# Matching a target maximum atomic spin moment within crystals of space group P4mm that contain palladium

A crystal is sought among 8 crystals of space group P4mm that contain palladium whose maximum atomic spin moment lies within 0.030 μB of 3.384 μB. The candidates are calculated in turn with r2SCAN, run in VASP.

Earlier calculations have already determined the mean nearest-neighbour distance of each candidate. These values are listed here.

```
candidate   mean nearest-neighbour distance (Å)
FeCoNi3Pd3                                2.517
FeNi4Pd2Pt                                2.521
CoNi4Pd2Pt                                2.490
Fe3NiPdPt                                 2.517
MnFePdPt                                  2.652
MnFeNiPd                                  2.550
MnNi9PdPt                                 2.524
MnFeNi3Pd3                                2.561
```

For crystals of space group P4mm that contain palladium, earlier results indicate that a larger mean nearest-neighbour distance mostly goes with a larger maximum atomic spin moment. The search uses this relation.

The calculation for MnNi9PdPt, the first candidate, gives a maximum atomic spin moment of 3.659 μB. A candidate with a smaller mean nearest-neighbour distance should bring the value down. The next one is FeCoNi3Pd3, whose mean nearest-neighbour distance is 2.517 Å, and it gives 3.385 μB. With a result this close to 3.384 μB, this crystal is the one looked for, and the search is complete.